Using PBE in VASP, we look for the biaxial strain in its plane that brings the minimum direct gap of MoTeS (single layer) to 1.149 eV, within 0.020 eV. Now, runs can be done at -1.5, 0, +1.5 and +3 %, but not at any other setting.

The first run is at 0 %, and it comes out at 1.408 eV. That's above the target. Since one run can't tell us the direction, we add a run at +1.5 %, which gives 1.271 eV. The linear estimate from the last two runs is about +2.8 %. We take +3 %, as close as we can get, which gives 1.151 eV. That is close enough, and with three runs made the search is finished.